In this example, runs with PBE in the unnamed plane-wave code are made at different settings of pressure until the volume per atom of SiO2 (P3_221) lies within 0.10 Å³ of 13.41 Å³. Only the settings -2, -1, 0, 0.9, 2.1, 4.5 and 9 GPa can be computed.

The first run, at 4.5 GPa, gives 12.02 Å³. Result so far: too low. Physical basis for the next step: pressure lowers the volume per atom. Next setting: 0 GPa, giving 13.36 Å³. The result lies within the tolerance of the target value, and the search stops after two runs.